## Screening of crystals that contain strontium by maximum zone-centre phonon frequency without LO shift

Among 11 crystals that contain strontium, a crystal with a maximum zone-centre phonon frequency without LO shift of 267.21 cm⁻¹ is sought, within a tolerance of 20.00 cm⁻¹. Each candidate is calculated in turn, with PET-OMat-S in UPET.

The mean nearest-neighbour distance of each candidate is known from earlier calculations and is listed below.

```
candidate            mean nearest-neighbour distance (Å)
SrF2 (fluorite)                                    2.540
SrPt2BiP (I4mm)                                    2.682
Sr2TaFeO6 (P4/mmm)                                 2.126
Sr3Ni2O5 (Immm)                                    2.144
BaSrAl7Ge (P4mm)                                   2.823
SrRu2PbO6 (Fm-3m)                                  2.155
SrMgGe (P-6m2)                                     2.959
SrLiGaP2 (I-4m2)                                   2.633
SrHF (half-Heusler)                                2.539
SrSnO3 (Imma)                                      2.173
SrAg2Te2 (P-3m1)                                   2.981
```

Among crystals that contain strontium, a larger mean nearest-neighbour distance has in earlier results mostly gone with a lower maximum zone-centre phonon frequency without LO shift, and the selection is made accordingly.

First, SrLiGaP2 was calculated, giving 435.25 cm⁻¹. Too high. Following the rule of thumb, BaSrAl7Ge was chosen next for its larger mean nearest-neighbour distance of 2.823 Å, and it gave 325.05 cm⁻¹. A linear estimate from the last two results placed the target at a mean nearest-neighbour distance of about 2.923 Å. The nearest candidate left was SrMgGe (2.959 Å), which gave 274.80 cm⁻¹. This identifies the crystal in question, and no further candidates were examined.